# Density of AlBAsN (P-6m2) as a function of biaxial strain in the (0001) plane

At which biaxial strain in the (0001) plane does the density of AlBAsN (P-6m2) reach 3.407 g/cm³, to within 0.004 g/cm³? Calculations with PBE+D3(BJ) in VASP answer this. No setting other than -0.5, 0, +0.5 and +1 % can be run.

A first run is made at 0 %. It gives 3.463 g/cm³. So far the result is too high. It is known that stretching a crystal usually lowers its density. The search therefore moves to +0.5 %, which gives 3.434 g/cm³. A straight line through the last two runs reaches the target at about +0.97 %. The nearest available setting, +1 %, gives 3.405 g/cm³. This is close enough, and the search ends.